For 15 crystals of space group P3m1 that contain sulfur, the aim is to find one with a minimum optical phonon frequency of 14.48 cm⁻¹ (tolerance 2.00 cm⁻¹). The minimum optical phonon frequency was obtained one candidate at a time, using MACE-MPA-0 in MACE.

The known values of mean atomic mass for all candidates are given in the following table.

| candidate | mean atomic mass (u) |
|---|---|
| Zn7HgS8 | 57.2 |
| Mg2Cd2TeS3 | 62.2 |
| Mg3Hg5SeS7 | 86.2 |
| ZnCu3S4 | 48.0 |
| MgZn3TeS3 | 55.5 |
| ZrHfTiS6 | 56.7 |
| Mg3HgSeS3 | 56.1 |
| Mg6TeSe3S2 | 47.9 |
| Cd6TeSe3S2 | 91.9 |
| Pb6Te2Se3S | 147.3 |
| ZnSiCS | 34.4 |
| Cd3HgSeS3 | 89.1 |
| Be2Cd2TeS3 | 58.3 |
| Zn5CdSe3S3 | 64.4 |
| ZnBe3Se2S2 | 39.3 |

Among crystals of space group P3m1 that contain sulfur, minimum optical phonon frequency mostly falls as mean atomic mass rises according to earlier results. This trend was used to pick the next candidate.

For ZrHfTiS6, taken as the first candidate, 35.52 cm⁻¹ is obtained.

Too high a value is obtained, so the search moves to a higher mean atomic mass. Mg3Hg5SeS7, at 86.2 u, gives 15.05 cm⁻¹.

This is therefore the crystal that was being looked for, with the target of 14.48 cm⁻¹ met within tolerance.